Among 16 crystals that contain zirconium, one with a maximum zone-centre phonon frequency without LO shift of 372.13 cm⁻¹ within 20.00 cm⁻¹ is sought. Candidates are calculated one after another using LDA in VASP 6.6.1.

From earlier calculations, the candidates have the following values of mean nearest-neighbour distance.

| candidate | structure | mean nearest-neighbour distance (Å) |
|---|---|---|
| ZrHfSi2 | Pmmm | 2.7071 |
| ZrHf2Ge3O9 | P4/mmm | 2.1816 |
| ZrN | rock salt | 2.2651 |
| BaSrZrTiO6 | Pmm2 | 2.0951 |
| Sr2ZrTiO6 | Fm-3m | 2.1202 |
| Ca2ZrSnO6 | P4/mmm | 2.1727 |
| CaZrO3 | P3m1 | 2.1232 |
| ZrO2 | fluorite | 2.1792 |
| ZrHfO4 | P-4m2 | 2.0629 |
| ZrHfPb2O6 | P4/mmm | 2.2117 |
| ZrHfO4 | I-4m2 | 2.0440 |
| ZrO2 | P2_1/c | 2.0749 |
| Zr2Cu | I4/mmm | 2.7927 |
| ZrSnPb2O6 | P4mm | 2.1217 |
| ZrHfS4 | P-4m2 | 2.5112 |
| ZrB | rock salt | 2.4184 |

Earlier calculations on crystals that contain zirconium indicate that mean nearest-neighbour distance and maximum zone-centre phonon frequency without LO shift mostly move in opposite directions: a larger mean nearest-neighbour distance usually accompanies a lower maximum zone-centre phonon frequency without LO shift. The candidates are chosen accordingly.

For the first candidate, BaSrZrTiO6, the calculation gives 805.91 cm⁻¹. The value lies above the target. The search therefore moves to ZrHfS4, with a larger mean nearest-neighbour distance of 2.5112 Å, and obtains 380.72 cm⁻¹. This crystal is therefore the one sought, and the search ends.